Candidates: 12 crystals that contain niobium. Target density of states near the Fermi level: 0.720 states/eV per atom, within 0.040 states/eV per atom. Method: vdW-DF-cx in SIESTA, one candidate at a time. Earlier calculations supply the mean nearest-neighbour distance for each candidate. The table below gives them.

<table>
<tr><th>candidate</th><th>mean nearest-neighbour distance (Å)</th></tr>
<tr><td>Nb2PdS6 (C2/m)</td><td>2.413</td></tr>
<tr><td>NbW (Cmme)</td><td>2.743</td></tr>
<tr><td>CsNbSe3 (cubic perovskite)</td><td>2.785</td></tr>
<tr><td>BaCaNb2O6 (Fm-3m)</td><td>2.191</td></tr>
<tr><td>Zr2NbN3 (Immm)</td><td>2.246</td></tr>
<tr><td>NbPt2Se6 (C2/m)</td><td>2.556</td></tr>
<tr><td>TaNbP2 (P4/mmm)</td><td>2.521</td></tr>
<tr><td>NbV (Cmmm)</td><td>2.655</td></tr>
<tr><td>Hf3NbN4 (R-3m)</td><td>2.238</td></tr>
<tr><td>NbPtIrMo5 (Pmm2)</td><td>2.551</td></tr>
<tr><td>NbWSi4 (Amm2)</td><td>2.625</td></tr>
<tr><td>BaCaNb2O6 (P4mm)</td><td>2.161</td></tr>
</table>

The choice is guided by earlier results for crystals that contain niobium. There, a larger mean nearest-neighbour distance usually means a higher density of states near the Fermi level. Candidate one is Hf3NbN4. Result: 0.335 states/eV per atom. This undershoots. The search turns to Nb2PdS6, whose mean nearest-neighbour distance is larger at 2.413 Å. The result is 0.158 states/eV per atom. The rule of thumb fails for Nb2PdS6. The result moved away from the target. The mean nearest-neighbour distance is only a partial guide. We fell short, so next comes NbV, whose mean nearest-neighbour distance of 2.655 Å is larger. Its result is 1.549 states/eV per atom. A straight line through the last two results points to a mean nearest-neighbour distance of roughly 2.511 Å. Among those left, TaNbP2 is nearest with 2.521 Å. Its result is 0.699 states/eV per atom. This crystal fits the requirement. No further candidates are needed.